My aim was to find the pressure for which the volume per atom of HfSi4GeO12 (C2) comes to 11.8 Å³ with an accuracy of 0.2 Å³. I did this with PBEsol in VASP 6.6.1. The settings available to me were 0, 3, 6 and 9 GPa, and no others.

I started at 0 GPa and got 14.2 Å³. The value so far was too high. Since pressure lowers the volume per atom, I moved to 3 GPa, which gave 12.8 Å³. I drew a straight line through my last two results, which crosses the target near 5.1 GPa. The nearest setting available was 6 GPa, giving 11.8 Å³. Because this result is within the tolerance of the target, I did not need any further runs.